# What pressure gives SiGe2 (C2/m) the maximum zone-centre phonon frequency without LO shift we want?

At which pressure does the maximum zone-centre phonon frequency without LO shift of SiGe2 (C2/m) reach 502.7 cm⁻¹, give or take 3.0 cm⁻¹? Calculations with PBE in GPAW 26.7.0 can answer that. The possible settings are 0, 2, 4 and 8 GPa. Runs at other values are not an option.

A first calculation at 0 GPa yields 450.1 cm⁻¹. The opening run sat at one end of the range of settings, and its value was too low. With only one direction left to explore, we move to 2 GPa, which produces 465.2 cm⁻¹. Drawing a straight line through the last two results puts the target near 7.0 GPa. We take 8 GPa, the closest setting on offer, and get 503.7 cm⁻¹. That is within the tolerance, so the search ends here after three runs.